This entry records a search over pressure for Si3Sn (P3m1). The target is a volume per atom of 21.93 Å³, within 0.09 Å³, and each run is a PET-OMat-S calculation in UPET 0.3.1. The available runs cover 0, 1.5, 3 and 6 GPa and nothing in between.

Starting at 0 GPa, I obtain 23.73 Å³.

At this point the value was too high, and it is known that pressure lowers the volume per atom. Following that, I tried 3 GPa, which gave 22.76 Å³.

By a linear estimate from the last two runs, the target lies near 5.6 GPa. I run the closest available setting, 6 GPa, and get 21.97 Å³.

So the answer is 6 GPa, where the value is 21.97 Å³, close enough to 21.93 Å³. I needed three runs.